## Biaxial strain in the (0001) plane needed for a chosen density in Al3AsPN (P3m1)

Goal: find the biaxial strain in the (0001) plane that gives Al3AsPN (P3m1) a density of 3.29 g/cm³, to within 0.01 g/cm³. Each run is an LDA calculation in CP2K 2026.2. We can only run the calculations at -1, 0, +1 and +2 %.

We start at 0 %. The result is 3.24 g/cm³. The value so far is too low. Since stretching a crystal usually lowers its density, the next setting is -1 %. It gives 3.29 g/cm³. This lies within the tolerance of the target. The search took two runs.